Here the task is to find which strain along [110] under uniaxial stress gives Ba2SnO4 (I4/mmm) a density of 6.564 g/cm³, within 0.005 g/cm³, and r2SCAN calculations in the unnamed plane-wave code do the work. What we have to work with is a fixed set of settings, namely -1, 0, +1 and +2 %.

First we try +2 %. That gives 6.529 g/cm³. The value so far is too low, and since stretching a crystal usually lowers its density, the next setting to try is +1 %, which gives 6.564 g/cm³. This lands close enough to 6.564 g/cm³, so we are done after two runs.